At what strain along [100] under uniaxial stress does LuYCl6 (C2) reach a uniaxial stress of 0.22 GPa, within 0.02 GPa? To find out, I run calculations with PBE+D3(BJ) in the unnamed plane-wave code. The setup allows runs at -1, -0.5, +0.5 and +1 %, with no settings in between or beyond these.

At −1 % the result is −0.21 GPa.

The value so far is too low. Since more stretching needs more tensile stress, the next run moves to −0.5 %, which gives −0.10 GPa.

A linear estimate from the last two points puts the target near +0.95 %. I run at +1 %, the closest setting, and get 0.21 GPa.

With 0.21 GPa at +1 %, the target of 0.22 GPa is met. The search used three runs.